Goal: a density of 9.89 g/cm³ for GaTlBi2 (P4/mmm), within 0.06 g/cm³, by choice of pressure. The runs are done with revPBE in SIESTA 5.4.2. Only the settings 0, 1.5, 3 and 6 GPa are available for runs.

A first run at 0 GPa returns 9.22 g/cm³.

The value so far is too low. Since pressure raises the density, the next run uses 1.5 GPa. It gives 9.59 g/cm³.

A straight line through the last two runs reaches the target at about 2.7 GPa. The nearest available setting is 3 GPa, which gives 9.91 g/cm³.

This falls within the tolerance. The search is complete after three runs.